The search covers 10 crystals of space group Cmcm that contain selenium. Goal: a band gap of 1.69 eV, within 0.04 eV. Each candidate is run separately with PBE in Quantum ESPRESSO. Known from earlier calculations, the mean nearest-neighbour distance values of the candidates are as follows.

| candidate | mean nearest-neighbour distance (Å) |
|---|---|
| CuSe | 2.378 |
| BaCoSeO | 2.307 |
| MnSeO4 | 1.742 |
| BaNiSeO | 2.279 |
| CuSeO4 | 1.724 |
| CsAuSe | 2.863 |
| LiHf2CuSe5 | 2.583 |
| BaCdSeO | 2.505 |
| SrCuBiSe3 | 2.697 |
| NaHf2CuSe5 | 2.629 |

In earlier results on crystals of space group Cmcm that contain selenium, mean nearest-neighbour distances and band gaps mostly rise together: a larger mean nearest-neighbour distance, a larger band gap. That guides the choice.

To begin, BaCoSeO was calculated. It gives 0.00 eV. The last result is below the target, so the search moves to a larger mean nearest-neighbour distance. CsAuSe, with 2.863 Å, gives 1.67 eV. Done in two runs: this crystal is the one that was looked for.